I searched 14 films with (100) faces that contain phosphorus for one with an electron affinity of 4.03 eV, allowing 0.05 eV either way. The electron affinity of each candidate came from a separate r2SCAN calculation in VASP 6.6.1.

We already have the band gap of each candidate from previous calculations. They are:

```
candidate        crystal structure    film  band gap (eV)
Ga5As2P3(100)                   C2  13.1 Å          1.268
In3AsP2(100)                  Imm2   6.3 Å          0.858
Ga5AsP3N(100)                 Imm2   7.5 Å          0.762
In3As2P(100)                 I-4m2   4.3 Å          1.810
PdP2(100)                     C2/c   5.9 Å          0.198
Ga5P4N(100)                   Imm2   5.6 Å          0.842
In3SbAsP(100)                 Imm2   8.7 Å          0.898
Al5As3P2(100)                I-4m2   7.9 Å          1.551
Al2AsP(100)                 Pmn2_1   3.9 Å          2.447
In5As4P(100)                 I-4m2   6.4 Å          0.738
Ga2In3P5(100)                   C2  18.0 Å          1.449
AlGa4P5(100)                  Imm2   3.9 Å          2.306
Ga6Sb2AsP3(100)                 C2  18.4 Å          0.988
Ga5As4P(100)                  Imm2   6.0 Å          0.549
```

For films with (100) faces that contain phosphorus, earlier results suggest a trend: the band gap and the electron affinity tend to move in opposite directions, so those with a larger band gap mostly have a smaller electron affinity. This guides which one to pick.

The search begins with Ga5As2P3(100). Its electron affinity is 3.75 eV.

Too low, so the next choice is a crystal whose band gap is smaller. That is In3SbAsP(100), at 0.898 eV, and it comes out at 4.00 eV.

This is close enough to the target of 4.03 eV, so the search ends here, after two runs.